# Selection from crystals that contain tin by band gap

The aim is to find, among 13 crystals that contain tin, one with a band gap of 2.97 eV, within 0.20 eV. Candidates are calculated one by one with RS-DDH in VASP 6.6.1. Structure relaxation was done separately, with HSE06, before these calculations. The mean atomic mass of each candidate is already known and is listed below.

| candidate | mean atomic mass (u) |
|---|---|
| ZrSnO4 (Pmmn) | 45.7 |
| Li8ZrSnO8 (Amm2) | 21.9 |
| ZrSnO4 (P-4m2) | 45.7 |
| SnSiO4 (P6_3) | 35.1 |
| Ti2SnPbO6 (I4mm) | 51.8 |
| SnSiO4 (P321) | 35.1 |
| Li8SnPbO8 (Amm2) | 28.3 |
| SrSnO3 (Pnma) | 50.9 |
| SnO2 (P4_2/nmc) | 50.2 |
| SrSnO3 (Imma) | 50.9 |
| Li8SiSnO8 (Amm2) | 18.4 |
| MgSnO3 (R-3) | 38.2 |
| ZnSnO3 (R-3) | 46.4 |

For crystals that contain tin, previous results link a higher mean atomic mass to a smaller band gap in most cases, which informs the next choice.

Run 1 is SnSiO4 (P6_3). Its band gap is 7.32 eV.

To bring the value down, Ti2SnPbO6 is taken next, with a higher mean atomic mass of 51.8 u. It gives 2.45 eV.

A straight line through the last two results puts the target at a mean atomic mass of about 50.0 u. Of the remaining candidates, SnO2 comes nearest, with 50.2 u. It gives 2.87 eV.

This is the crystal that was looked for, after three runs.